At what strain along [111] under uniaxial stress does the maximum atomic spin moment of MnSi (P2_13) come to 0.687 μB, within 0.007 μB? To find out, we ran LDA calculations in VASP at several settings. The calculations can only be carried out at -1.6, -0.8, 0, +0.8 and +1.6 %, so the answer has to come from among these settings.

The first run, at 0 %, gives 0.610 μB.

That is below the target. To see which way the value moves, we also ran at −1.6 % and obtained 0.537 μB.

Drawing a straight line through the last two results puts the target near +1.69 %, so we run at +1.6 %, the closest setting available, and get 0.685 μB.

This lies within the tolerance of the target, so the search ends here, after three runs.